Calculations with PBE in Quantum ESPRESSO 7.5 are used to find at which biaxial strain in the (001) plane the maximum atomic spin moment of MnS (rock salt) equals 4.109 μB, within 0.009 μB. Calculations are available only at -2.4, -1.2, 0, +1.2 and +2.4 %.

The first run, at 0 %, gives 4.041 μB. The result lies below the target. Since one run cannot show the direction, a second one is made at -2.4 %. It yields 3.916 μB. A straight line through the last two runs reaches the target at about +1.3 %. The nearest available setting is +1.2 %, which gives 4.077 μB. On a straight line through the last two runs, the target falls at roughly +1.9 %. The next run is therefore at +2.4 %, which gives 4.106 μB. The target is reached within the tolerance, and the search finishes here.